Task: find the biaxial strain in the (001) plane at which the volume per atom of PrClO (P4/nmm) reaches 17.569 Å³, within 0.050 Å³. Each run calculates the volume per atom with LDA in VASP. The available settings are -3, -1.5, 0, +1.5 and +3 %. Runs at other settings are not possible.

Starting at -1.5 %, the result is 16.852 Å³.
So far the value is too low. Given that stretching a crystal usually gives it more volume, +1.5 % is run next and produces 17.317 Å³.
The last two runs give a linear estimate of about +3.1 %, so the next run is at +3 %, the nearest available setting. It gives 17.550 Å³.
This meets the target 17.569 Å³ within the tolerance. The search ends here, after three runs.